Tuning the lattice parameter c of FeBN2 (P-3m1) by pressure

For FeBN2 (P-3m1), the question is which pressure gives a lattice parameter c of 12.28 Å, with a tolerance of 0.06 Å. The runs use LDA in CP2K. Calculations are available only at 0, 2, 4 and 8 GPa.

A first run at 0 GPa yields 13.00 Å. The value found up to this point is too high. Pressure usually shortens the lattice parameters, so the search moves to 2 GPa, where the result is 12.53 Å.

A linear estimate from the two latest runs gives about 3.1 GPa. Running at 4 GPa, the closest available setting, yields 12.24 Å. Since the value is now within the tolerance, no further runs are needed. The search took three runs in all.